# Tuning the volume per atom of Zn2CdO3 (Imm2) by biaxial strain in the (001) plane

At which biaxial strain in the (001) plane the volume per atom of Zn2CdO3 (Imm2) reaches 13.133 Å³, within 0.006 Å³, is determined below by a series of PET-MAD-S 1.6 calculations in UPET 0.3.1. The available runs are restricted to the settings -1.5, -0.75, 0, +0.75 and +1.5 %.

The first run, at 0 %, gives 13.083 Å³. As the current value is too low and stretching a crystal usually gives it more volume, the search moves to +0.75 %. The result there is 13.113 Å³. A linear estimate from the last two runs places the target near +1.25 %. The closest setting available, +1.5 %, yields 13.132 Å³. With this result the target of 13.133 Å³ is met within the tolerance, and the search ends.